### Screening crystals of space group P-4m2 by band gap

The task is to identify which of 11 crystals of space group P-4m2 has a band gap within 0.100 eV of 2.403 eV, calculating the band gap with AM05 in Quantum ESPRESSO for one candidate at a time. The geometries come from a prior relaxation with PBEsol. The following table gives the known mean atomic mass of every candidate.

| candidate | mean atomic mass (u) |
|---|---|
| Ga2SbAs | 84.03 |
| Ga2AsN | 57.09 |
| LuTaO4 | 69.99 |
| Zn2TeSe | 84.33 |
| In2SbAs | 106.58 |
| ZrTiSe4 | 75.83 |
| ZrTiO4 | 33.85 |
| Al4AsP3 | 34.47 |
| ZrTiS4 | 44.56 |
| Al2Co2NiPt | 70.93 |
| ZrHfO4 | 55.62 |

The search draws on a trend seen earlier for crystals of space group P-4m2: a higher mean atomic mass mostly comes with a smaller band gap. The first candidate is Al4AsP3, with a band gap of 1.294 eV. Too low. Next is ZrTiO4, whose mean atomic mass is lower at 33.85 u. Result: 2.397 eV. This value matches the target of 2.403 eV within the tolerance, so the search ends with this crystal.